We look for the biaxial strain in the (11-20) plane that gives LaYO3 (P3m1) a minimum direct gap of 4.307 eV, to within 0.009 eV. Each run is a WC calculation in Elk. The structures were relaxed beforehand with PBE, a different method. Only a limited set of settings is available. It consists of -3.6, -2.4, -1.2 and 0 %.

The first run, at 0 %, gives 4.346 eV. At the end of the range, the first run gave a value that is too high. That leaves settings on one side only. Next is −2.4 %, which gives 4.246 eV. A straight line through the last two runs reaches the target near −0.9 %. The closest available setting is −1.2 %. It gives 4.306 eV. This is within the tolerance. The search ends.

Here are the runs, in the order in which they were carried out.

```
strain (%)  minimum direct gap (eV)
0                             4.346
−2.4                          4.246
−1.2                          4.306
```